The strain along [010] under uniaxial stress required for Ru2SiGe (P2_1) to have a uniaxial stress of 1.19 GPa, within a tolerance of 0.30 GPa, is found through a series of PBE calculations in GPAW 26.7.0. Calculations are available only at the settings -1.6, -0.8, +0.8 and +1.6 %.

Starting at +1.6 %, the calculation returns 2.33 GPa. The value obtained so far is too high. Since more stretching needs more tensile stress, the next run uses +0.8 %, which gives 1.20 GPa. This value lies within the tolerance of the target, so the search stops here.